### Search across crystals that contain gallium for a given band gap

The aim is to find, among 9 crystals that contain gallium, one with a band gap of 0.87 eV within 0.20 eV. Candidates are calculated one by one using r2SCAN in VASP. All structures were first relaxed with PBE and then used unchanged in the calculations. The mean atomic mass of each candidate is already known and is listed below.

| candidate | structure | mean atomic mass (u) |
|---|---|---|
| Ga2CdO4 | spinel | 45.1 |
| Ga3PO7 | R3m | 32.0 |
| LaYGa4Rh6 | P6/mmm | 93.7 |
| YAl2GaO6 | R3 | 30.9 |
| Al3Ga3Sb2As4 | Cm | 69.4 |
| GaIn4Sb5 | R3m | 113.8 |
| LuGaSn | Imma | 121.1 |
| Ga4Te3S | Cmmm | 86.7 |
| Al2Ga2Sb3As | Pm | 79.2 |

The choice of candidate is guided by earlier results for crystals that contain gallium: in these, the mean atomic mass and band gap mostly move in opposite directions, so a higher mean atomic mass points to a smaller band gap.

The first candidate is YAl2GaO6, with a calculated band gap of 4.80 eV. The result lies above the target. We therefore move to a higher mean atomic mass and try LaYGa4Rh6 (93.7 u), which gives 0.00 eV. Linear estimate for the mean atomic mass at the target: about 82.3 u. Nearest remaining candidate: Al2Ga2Sb3As, at 79.2 u, giving 0.43 eV. The last two results, joined by a straight line, indicate a mean atomic mass of around 64.4 u. The closest candidate still available is Al3Ga3Sb2As4 (69.4 u). Its result is 0.88 eV. The search stops at Al3Ga3Sb2As4, which gives 0.88 eV and so meets the target of 0.87 eV after four runs.